**Selection of a crystal from films with (111) faces by its surface energy**

Which of 9 films with (111) faces reaches a surface energy of 1.19 J/m²? A deviation of up to 0.06 J/m² is accepted. The candidates are calculated one after the other, using PBEsol in VASP.

Earlier calculations give the mean nearest-neighbour distance for every candidate. The table lists them.

```
candidate   crystal structure    film  mean nearest-neighbour distance (Å)
Mg2Pb(111)       antifluorite  15.9 Å                               2.9253
NiAg3(111)         Cu3Au type   4.5 Å                               2.6176
TaCo3(111)         Cu3Au type  10.4 Å                               2.4887
TiZn3(111)         Cu3Au type   4.5 Å                               2.5709
TiNi3(111)         Cu3Au type   8.2 Å                               2.4477
GaNi3(111)         Cu3Au type   8.1 Å                               2.4528
Fe3Pd(111)         Cu3Au type   6.4 Å                               2.5461
FePd3(111)         Cu3Au type   4.4 Å                               2.5523
ZnAu3(111)         Cu3Au type   9.3 Å                               2.8240
```

The choice of candidates relies on earlier results for films with (111) faces. There, the surface energy mostly falls as the mean nearest-neighbour distance rises. Those with a larger mean nearest-neighbour distance mostly have a lower surface energy.

First, Fe3Pd(111) is tried. Its surface energy is 2.18 J/m². Too high. The next pick is NiAg3(111), whose mean nearest-neighbour distance is larger, at 2.6176 Å. It gives 1.19 J/m². Its value meets the target of 1.19 J/m² within the tolerance. The search stops with this crystal.